Finding the biaxial strain in the (0001) plane that gives BP (wurtzite) a chosen band gap

For BP (wurtzite) we are looking for the biaxial strain in the (0001) plane that gives a band gap of 0.945 eV, with a tolerance of 0.010 eV. The calculations use RPBE in Elk. One thing to keep in mind is that the structures were relaxed with r2SCAN before these calculations were done. The list of possible settings is short: -1, -0.5, 0, +0.5 and +1 %. Nothing outside that list can be run.

At +0.5 %, our first calculation comes out at 1.146 eV. That is too high, and from one run we can't tell which way to go. So we try +1 % as well, which gives 1.185 eV.

Since the last step went the wrong way, we try 0 % on the opposite side and get 1.080 eV. From the last two runs, a linear estimate says about -1.29 %. We go to -1 %, as close as we can get, and the result is 0.939 eV. This result is close enough to the target of 0.945 eV, which ends the search.